Here the question is which of 11 crystals of two elements reaches an elastic constant C12 of 148.9 GPa, within 5.0 GPa. We answer it by calculating one candidate after another with PW91 in VASP 6.6.1. The following table reports the mean nearest-neighbour distance of each candidate as known from earlier calculations.

```
candidate,mean nearest-neighbour distance (Å)
FeRu (CsCl type),2.56
AlRu (CsCl type),2.60
ScTe (NiAs type),2.96
GeS (rock salt),2.72
CdS (zinc blende),2.57
GaRu (CsCl type),2.63
Li3Cd (Fm-3m),2.88
Ni3Ge (Cu3Au type),2.53
MgAu (CsCl type),2.86
Li3Y (Fm-3m),3.11
Bi5Sb3 (R3m),3.05
```

For crystals of two elements, earlier results link a larger mean nearest-neighbour distance to a lower elastic constant C12 in most cases, and the search relies on this link. First in line is Li3Y, with a calculated elastic constant C12 of 23.9 GPa. The value lies below the target, and GeS, with a smaller mean nearest-neighbour distance of 2.72 Å, comes next. The calculation yields 12.0 GPa. The result for GeS moves away from the target, against the rule of thumb, so the mean nearest-neighbour distance is not all that matters. The search goes on. To raise the result, the next candidate is Ni3Ge, whose mean nearest-neighbour distance of 2.53 Å is smaller. It gives 147.1 GPa. This crystal fits the target of 148.9 GPa, and the search concludes after three runs in total.